Target: a volume per atom of 12.887 Å³ for NaVMnF6 (P4_2nm), within 0.010 Å³. I vary the biaxial strain in the (001) plane and calculate with PBEsol, using GPAW 26.7.0. I have no settings other than -0.5, 0, +0.5 and +1 % to work with.

The first run, at 0 %, gives 12.815 Å³. I need to correct a value that is too low. Given that stretching a crystal usually gives it more volume, the setting to try is +0.5 %. It yields 12.891 Å³. That is within the tolerance, so I stop here.